For PdTe2 (CdI2 type), I'm looking for the biaxial strain in the (0001) plane that gives a phonon-limited resistivity at 300 K of 18.2 μΩ cm ± 0.1 μΩ cm, using PBEsol in the unnamed plane-wave code. The runs are limited to the following settings: -1, 0, +1 and +2 %.

First run at +1 %: 18.4 μΩ cm. That's too high, and one run doesn't show which way to go, so the next is at +2 %. It gives 19.4 μΩ cm. That step went the wrong way. Trying -1 % on the other side gives 17.8 μΩ cm. The last two runs, joined by a straight line, hit the target at roughly -0.3 %. 0 % is the nearest setting I can use, and it gives 17.9 μΩ cm. No setting hits the target. 0 % and +1 % are neighbours and their results bracket 18.2 μΩ cm, yet both fall outside the tolerance. Best of the two is +1 % at 18.4 μΩ cm. Interpolating linearly, the target would be reached near +0.6 %.